The density of AgAuTe (Cmcm) and the strain along [001] under uniaxial stress that delivers it

At what strain along [001] under uniaxial stress does the density of AgAuTe (Cmcm) reach 9.855 g/cm³, to within 0.020 g/cm³? Calculations with PBEsol in VASP answer the question. The calculations can only be run at a fixed set of settings, however: -4.5, -3, -1.5 and 0 %.

Starting at 0 %, we obtain 9.750 g/cm³. Because stretching a crystal usually lowers its density, a value that is too low points towards -1.5 %. Running that setting yields 9.854 g/cm³. Close enough to the target of 9.855 g/cm³, that result ends the search.